Among 9 crystals of the NiAs type, one with a volume per atom of 11.5 Å³ (tolerance 0.3 Å³) is sought. Candidates are calculated one by one using PBE in Quantum ESPRESSO.

Values of mean atomic mass, available for all candidates, are given in the following table.

```
candidate,mean atomic mass (u)
LiCl,21
SiC,20
TiS,40
MnPd,81
TaCu,122
CoCu,61
MnS,43
MnTe,91
BN,12
```

The choice of candidates follows a trend seen earlier for crystals of the NiAs type. Where the mean atomic mass is higher, the volume per atom is mostly larger as well. BN is calculated first and gives 5.4 Å³. The value falls short of the target. Next is CoCu, which has a higher mean atomic mass (61 u). Result: 11.4 Å³. The value agrees with 11.5 Å³ within tolerance, which identifies this crystal as the one being searched for.